Identifying a crystal of specified ionisation energy among films that contain tellurium

Among 14 films that contain tellurium, one with an ionisation energy within 0.050 eV of 5.396 eV is sought. Calculations are performed with PBEsol in VASP for a single candidate at a time. Prior to these calculations, all structures were relaxed with PBE. The candidates and their band gap, as known from earlier calculations, are given in the table below.

| candidate | crystal structure | film | band gap (eV) |
|---|---|---|---|
| P2Te3(010) | Pnma | 3.8 Å | 1.182 |
| ZnTe(110) | zinc blende | 19.7 Å | 1.335 |
| CaTiTeO2(11-20) | P3m1 | 5.5 Å | 0.773 |
| Sc2Te2Se(11-20) | P-6m2 | 4.4 Å | 0.392 |
| CdPbTeS(11-20) | R3m | 8.5 Å | 1.739 |
| ZnCdHgTe3(010) | Cm | 9.2 Å | 1.081 |
| Bi2TeO2(101) | I4/mmm | 3.8 Å | 0.901 |
| ZnBe3TeSe2S(010) | Cm | 11.4 Å | 1.630 |
| Ge3TeSeS(010) | Cm | 10.0 Å | 0.688 |
| GeSnTeS(010) | Cm | 6.3 Å | 0.509 |
| Rb2TeCl6(111) | Fm-3m | 18.3 Å | 2.650 |
| Zn4CdTe5(100) | I-4m2 | 4.4 Å | 2.068 |
| PdTe2(001) | Pa-3 | 6.8 Å | 0.172 |
| Pb3TeSe2(100) | Immm | 12.8 Å | 0.975 |

The choice of candidates is guided by earlier results for films that contain tellurium, in which a larger band gap mostly accompanies a higher ionisation energy.

The first candidate is CdPbTeS(11-20), with a calculated ionisation energy of 5.312 eV. Since the result is too low, the search moves to a larger band gap. The candidate Zn4CdTe5(100), whose band gap is 2.068 eV, gives 5.370 eV. Accordingly, this is the crystal sought, and the search is concluded.